# Strain normal to the plane of AlBN2 (Cm) as a function of biaxial strain in the (001) plane, and where it meets the target

At what biaxial strain in the (001) plane does the strain normal to the plane of AlBN2 (Cm) come to -0.26 %, within 0.03 %? The runs below, done with LDA in CP2K, answer this. I should say that runs are possible at -1, -0.5, +0.5 and +1 % and at nothing in between.

At -1 %, the first calculation gave 0.28 %. The value so far is too high. Since a crystal that is stretched in a plane usually gets thinner across it, the next setting belongs on the side that corrects this, so I tried -0.5 %, which gives 0.14 %. Going by a straight line through the last two points, the target should be reached near +0.93 %. The nearest available setting, +1 %, gave -0.28 %. This result is close enough to -0.26 %, so no further runs are needed. The search took three runs in total.

I have collected all of these runs in the table below, kept in the order in which they were made.

| strain (%) | normal strain (%) |
|---|---|
| -1 | 0.28 |
| -0.5 | 0.14 |
| 1 | -0.28 |